The aim is to find the thickness of a film with (110) faces at which the minimum direct gap of ZnTe (zinc blende) reaches 2.449 eV, within 0.010 eV. This is determined by calculations with HSE06@PBE in GPAW 26.7.0. Prior to these calculations, all structures were relaxed with PBEsol. Calculations are available only at the following settings: 6.4, 10.7, 15 and 19.3 Å.

The search begins at 6.4 Å, where the result is 2.687 eV. With the first run placed at the limit of the range and its value above the target, the choice of direction is fixed. The workflow proceeds to 15 Å, for which the result is 2.513 eV.

The last step went in the right direction but not far enough, so the next run is made further on, at 19.3 Å. It gives 2.452 eV. This result is within the tolerance, and the search ends after three runs.